For HfMo2O8 (C2/c), the biaxial strain in the (001) plane is varied until the mean nearest-neighbour distance comes to 1.8613 Å within 0.0005 Å. Method: SevenNet-0, program: SevenNet. Calculations can be carried out at -2, -1, 0, +1 and +2 % and at no other settings.

A first run at -1 % gives 1.8559 Å.
Because stretching a crystal usually moves its atoms apart, and the value obtained so far is too low, the search was moved to +1 %. This run gave 1.8596 Å.
A straight line through the last two runs reaches the target at about +1.9 %. The nearest available setting, +2 %, gives 1.8613 Å.
This is within the tolerance, and the search ends.